The task is to find which of 11 crystals that contain selenium has a minimum direct gap of 1.18 eV, to within 0.04 eV. Calculations with LDA (VWN) in FLEUR MaX-R8.1 give the minimum direct gap of one candidate at a time. The crystal structures rest on a relaxation with r2SCAN+rVV10, carried out before the present calculations.

The known mean atomic mass of the candidates is collected in the following table.

<table>
<tr><th>candidate</th><th>structure</th><th>mean atomic mass (u)</th></tr>
<tr><td>MoTeSe</td><td>P6_3mc</td><td>100.84</td></tr>
<tr><td>Pb2SeS</td><td>P4/nmm</td><td>131.36</td></tr>
<tr><td>SnSe2</td><td>CdI2 type</td><td>92.22</td></tr>
<tr><td>Pb4Bi4Te5Se5</td><td>Pm</td><td>149.87</td></tr>
<tr><td>Pb3Te2Se</td><td>P-3m1</td><td>159.30</td></tr>
<tr><td>GeBi2Se4</td><td>R3m</td><td>115.21</td></tr>
<tr><td>WMo3Se8</td><td>Pmm2</td><td>91.95</td></tr>
<tr><td>Ge3Te2Se</td><td>P3m1</td><td>92.01</td></tr>
<tr><td>PbSe</td><td>rock salt</td><td>143.09</td></tr>
<tr><td>Ge4Se3S</td><td>Pm</td><td>69.94</td></tr>
<tr><td>SnPbSeS</td><td>Amm2</td><td>109.24</td></tr>
</table>

Among crystals that contain selenium, a higher mean atomic mass mostly goes with a smaller minimum direct gap, as earlier results show. The search uses this to pick candidates. First in line is GeBi2Se4, with a calculated minimum direct gap of 0.44 eV. To raise the result, the next candidate is WMo3Se8, whose mean atomic mass of 91.95 u is lower. It gives 1.16 eV. With this result, the search has found the crystal it looks for.